### Exercise: a search through crystals that contain indium for a chosen band gap

In this exercise, we search 14 crystals that contain indium for one with a band gap of 0.8 eV, to within 0.1 eV. Each candidate is calculated separately with HSE06 in VASP. The structures used here come from an earlier relaxation with PBEsol. For every candidate, the mean atomic mass is known in advance. Here are the values:

```
candidate            mean atomic mass (u)
Sr2VInO6 (Fm-3m)                    43.70
Al3InSb4 (P-43m)                    85.35
GaInSbP (Cm)                        84.32
YScAlInN4 (Pmm2)                    41.46
GaIn2As3 (I-4m2)                    87.35
AlIn3SbP3 (Pmm2)                    73.27
InSe (NiAs type)                    96.90
AlIn2Sb2As (I-4m2)                  95.84
K2InAgBr6 (Fm-3m)                   78.03
Sc4Al2GaInN8 (Cmmm)                 33.15
AlIn3As2P2 (Pm)                     72.90
In3AgP2Te2 (P-4m2)                  96.18
Al3Ga2InN6 (Cm)                     34.94
ScGa2InB4N8 (C2)                    28.41
```

For crystals that contain indium, a higher mean atomic mass mostly goes with a smaller band gap, according to earlier results. This helps us decide which candidate to try. First we calculate Al3Ga2InN6 and obtain 3.2 eV. Since we are above the target, we move to a higher mean atomic mass and try AlIn2Sb2As, with a mean atomic mass of 95.84 u. This gives 0.8 eV. The calculation for AlIn2Sb2As gives 0.8 eV, which meets the target. We needed two runs.